# Which of the crystals of space group Amm2 that contain oxygen has the wanted band gap

The task is to find, among 11 crystals of space group Amm2 that contain oxygen, one with a band gap of 1.891 eV, within 0.090 eV. Candidates are calculated one by one with PBE in the unnamed plane-wave code.

For each candidate, the formation energy is known from earlier calculations. The table shows these values.

```
candidate	formation energy (eV/atom)
SrLa4PbO8	-2.8811
SrY4PbO8	-3.0300
Mg2ZnHgO4	-1.6548
VSn2SbO6	-1.5631
Hf2SnPbO6	-2.4800
ZrSiGe2O8	-2.1427
CsLaZrHfO6	-3.1349
Be3CuO4	-2.0281
Ta2NbVO10	-2.5984
SrSc4PbO8	-3.0222
Be3HgO4	-1.8283
```

Earlier results for crystals of space group Amm2 that contain oxygen show that a higher formation energy mostly goes with a smaller band gap. This guides the choice among these candidates. For the first candidate, Be3CuO4, the band gap is 0.000 eV. Too low. Next comes CsLaZrHfO6, whose formation energy is lower at -3.1349 eV/atom. Its result is 3.146 eV. By a linear estimate, the target corresponds to a formation energy of about -2.6934 eV/atom. Among those left, Ta2NbVO10 (-2.5984 eV/atom) is closest. The calculation gives 1.945 eV. The result matches the target within the tolerance. The search ends with this crystal after three runs.